Suppose we need the density of Pb3Se2S (P-3m1) to be 7.77 g/cm³, to within 0.01 g/cm³. At which biaxial strain in the (0001) plane does that happen? Calculations with r2SCAN in VASP can tell us. You cannot pick any value you like here. Runs are possible at -1.5, -0.75, 0, +0.75 and +1.5 %, and at no other settings.

To begin, a run at 0 % yields 7.88 g/cm³. So far the value is too high. Since stretching a crystal usually lowers its density, the next setting should lie on the side this points to, so we try +1.5 %. It gives 7.77 g/cm³. Since this lies within the tolerance, no further runs are needed.